# Setting the mean nearest-neighbour distance of Hf8C5 (R-3m) through the share of Hf replaced by Ti

Which share of Hf replaced by Ti brings the mean nearest-neighbour distance of Hf8C5 (R-3m) to 2.270 Å? We accept anything within 0.008 Å. To find out, we run SevenNet-l3i5 in SevenNet. The catch is that runs exist for 0, 12.5, 50, 75 and 100 % and for nothing in between.

We start at 12.5 %. The result is 2.220 Å. We are below the target. To learn which way to move, we run at 50 %. The result is 2.178 Å. That step went the wrong way. So we go to the other side, to 0 %. It gives 2.273 Å. That result falls inside the tolerance. The search ends here, with three runs in total.